Which of 9 crystals that contain gallium has a band gap of 0.98 eV, within 0.10 eV? The band gap is calculated with PBE+D4 in CP2K 2026.2, one candidate at a time. The structures come from an earlier relaxation with PBEsol.

The mean atomic mass of every candidate is known beforehand:

| candidate | mean atomic mass (u) |
|---|---|
| GaIn2P3 (Cm) | 65 |
| Ga2InSb2As (P3m1) | 95 |
| AlGa2N3 (P6_3mc) | 35 |
| Ga3InC6N12 (R3) | 26 |
| AlGaIn3As5 (Cm) | 82 |
| K2GaAgCl6 (Fm-3m) | 47 |
| GaB2As3 (Cmc2_1) | 53 |
| Ga2O3 (R-3c) | 37 |
| Al3Ga5N8 (Cm) | 34 |

In crystals that contain gallium, as earlier results show, the band gap mostly falls as the mean atomic mass rises: a higher mean atomic mass goes with a smaller band gap. This guides the search.

For a start, AlGaIn3As5 is taken. Its band gap is 0.15 eV.

Since the value is too low, GaIn2P3 is chosen next for its lower mean atomic mass, 65 u. It gives 0.79 eV.

A linear estimate through the last two points gives a mean atomic mass of about 60 u. The nearest candidate still untried is GaB2As3, at 53 u, and it gives 0.93 eV.

That settles it: this is the crystal that was looked for.